Identifying one of the crystals of space group Amm2 with a specified mean nearest-neighbour distance

Of 12 crystals of space group Amm2, the one whose mean nearest-neighbour distance equals 2.13 Å to within 0.04 Å is to be identified. Calculations are done singly, with PBEsol using Quantum ESPRESSO 7.5. As a guide, the mean atomic mass of each candidate is tabulated below.

| candidate | mean atomic mass (u) |
|---|---|
| GaIn3SbAs3 | 95 |
| Sr3Ca3Au2Hg2 | 118 |
| Al2GaInN4 | 37 |
| CsRbAg4I6 | 118 |
| VWBC | 64 |
| BaCaHf2O6 | 63 |
| TiAl2CoNi2 | 46 |
| Sc3CuAu2Si3 | 75 |
| SrScSi2Sn2 | 71 |
| ZrW2MoN2 | 97 |
| Hf3TiN2 | 102 |
| CaZr3Pb2O9 | 58 |

Among crystals of space group Amm2, a higher mean atomic mass has in earlier results mostly gone with a larger mean nearest-neighbour distance, and the selection is made accordingly. First, ZrW2MoN2 was calculated, giving 2.06 Å. Too low. Following the rule of thumb, Hf3TiN2 was chosen next for its higher mean atomic mass of 102 u, and it gave 2.15 Å. The result matches the target of 2.13 Å, so this is the crystal that was looked for. The search took two runs.